### Screening crystals of space group P4_2/mmc for a target maximum zone-centre phonon frequency without LO shift

This memo covers a search through 11 crystals of space group P4_2/mmc for a maximum zone-centre phonon frequency without LO shift of 255.59 cm⁻¹, with a tolerance of 40.00 cm⁻¹. I run PET-OMAD-S calculations in UPET 0.3.1 on one candidate at a time.

I start from the mean atomic mass, which is available for all candidates:

```
candidate  mean atomic mass (u)
NiS                        45.4
AlWMo2                    100.7
CuSe                       71.3
NiSe                       68.8
SrAgAs                     90.1
NiO                        37.3
AgGeAs                     85.1
CuS                        47.8
Ti2AlW                     76.6
NiH                        29.9
TiH                        24.4
```

Earlier results for crystals of space group P4_2/mmc show that those with a higher mean atomic mass mostly have a lower maximum zone-centre phonon frequency without LO shift. This relation guides the choice among the candidates. For NiO, the first candidate, I get 668.81 cm⁻¹. The value lies above the target, which points to a higher mean atomic mass. The next candidate is NiSe, with 68.8 u, and it yields 319.19 cm⁻¹. The straight line through the last two results meets the target near a mean atomic mass of 74.5 u, so I ran Ti2AlW, whose mean atomic mass of 76.6 u is the closest left. It gives 321.76 cm⁻¹. The result for Ti2AlW moved away from the target, against the rule of thumb, so mean atomic mass is not the only factor. I continue the search. Since the result is above the target, I picked a crystal with a higher mean atomic mass: AgGeAs, at 85.1 u. It gives 283.73 cm⁻¹. This crystal meets the criterion, so I stopped after four runs.